## Search among films that contain aluminium by ionisation energy

An ionisation energy of 5.2 eV, within 0.1 eV, is the target for a search among 11 films that contain aluminium. Each candidate is calculated in turn with HSE06@PBE in GPAW 26.7.0. The calculations were performed on structures relaxed in advance with PBE.

The table below lists the band gap of each candidate, taken from earlier calculations.

| candidate | crystal structure | film | band gap (eV) |
|---|---|---|---|
| AlGa2SbP2(010) | – | 12 Å, Sb at the surface | 0.746 |
| AlGa2Sb3(11-20) | P3m1 | 4.4 Å | 1.651 |
| AlGa2As3(11-20) | P3m1 | 8.1 Å | 1.737 |
| AlBiO3(11-20) | R3c | 8.1 Å | 4.005 |
| AlGa2AsP2(11-20) | P3m1 | 5.9 Å | 1.130 |
| LiAlO2(11-20) | R-3m | 7.1 Å | 4.897 |
| AlP(110) | zinc blende | 7.8 Å | 2.179 |
| Al2CS(11-20) | R3m | 3.5 Å | 2.706 |
| Al2TeC(11-20) | R3m | 7.3 Å | 1.577 |
| AlGaInAs3(11-20) | P3m1 | 4.2 Å | 2.351 |
| YAl3N4(100) | C2/m | 14.8 Å | 2.210 |

Among films that contain aluminium, a larger band gap has mostly gone with a higher ionisation energy in earlier results. The choice of candidate is guided by this.

A value of 5.7 eV is calculated for the first candidate, AlGaInAs3(11-20). As the last value lies above the target, Al2TeC(11-20), with a smaller band gap of 1.577 eV, follows. It yields 5.1 eV. The target of 5.2 eV is met, so this is the crystal that was looked for.